The aim is to identify, among 10 crystals of space group Pmm2, a crystal with a maximum zone-centre phonon frequency without LO shift within 20 cm⁻¹ of 391 cm⁻¹. The maximum zone-centre phonon frequency without LO shift is obtained with PBE in VASP 6.6.1 for a single candidate at a time.

Earlier calculations provide the mean nearest-neighbour distance for every candidate. These values are given in the following table.

```
candidate    mean nearest-neighbour distance (Å)
Sr2ScTaO6                                 2.1338
InAuPdPt                                  2.8488
Al4SbAsP2                                 2.4534
AlSb3As4                                  2.6526
ZrAl2Sn                                   2.9691
Be2Cd2TeSe3                               2.4097
SrHgPBr                                   2.8051
Al2InP3                                   2.4132
LiNbSO                                    2.0805
HfTiPb2O6                                 2.0490
```

Among crystals of space group Pmm2, a larger mean nearest-neighbour distance has generally gone together with a lower maximum zone-centre phonon frequency without LO shift in earlier results, and the search makes use of this.

For Be2Cd2TeSe3, the first candidate, the calculation yields 471 cm⁻¹. Since the value is too high, Al4SbAsP2 is calculated next, its mean nearest-neighbour distance (2.4534 Å) being larger. The result is 388 cm⁻¹. This crystal is the one sought, and the search concludes after two runs.